Matching a Fermi velocity within crystals of space group Cmmm

The goal is to find, among 9 crystals of space group Cmmm, one with a Fermi velocity of 6.69 ×10⁵ m/s ± 0.10 ×10⁵ m/s. Each candidate is calculated with TPSS in VASP. Structure relaxation was done earlier, with PBEsol.

The mean atomic mass of each candidate is already known:

```
candidate  mean atomic mass (u)
Ti2SiO                    34.95
WMo                      139.90
Fe2CoPt                   91.43
Ti2GeO                    46.09
MnAu3                    161.46
Ti2SnO                    57.61
TaW                      182.39
MnCu3                     61.39
Fe2CoNi                   57.33
```

Earlier results for crystals of space group Cmmm show that those with a higher mean atomic mass mostly have a higher Fermi velocity. This guides the choice of the next candidate.

The search begins with MnAu3, whose Fermi velocity is 6.17 ×10⁵ m/s.

That is too low, so a crystal with a higher mean atomic mass comes next: TaW, with a mean atomic mass of 182.39 u. It gives 6.65 ×10⁵ m/s.

It is the crystal that was looked for, found after two runs.